### The biaxial strain in the (110) plane at which Ba2NbFeO6 (P4/mmm) attains a chosen density

We ask at which biaxial strain in the (110) plane the density of Ba2NbFeO6 (P4/mmm) reaches 6.250 g/cm³, within 0.010 g/cm³, and answer this with PET-OMat-S calculations in UPET. Runs are available at -3, -2, -1 and 0 % and at no other settings.

Our first calculation was done at 0 %. It yields 6.168 g/cm³. The value so far is too low. Since stretching a crystal usually lowers its density, the next run moved to -2 %, which gave 6.342 g/cm³.

From a straight line through the last pair of results, the target should be reached near -0.9 %. The nearest setting available to us is -1 %, and it yields 6.255 g/cm³. The result falls within the tolerance, so this setting is the one we keep.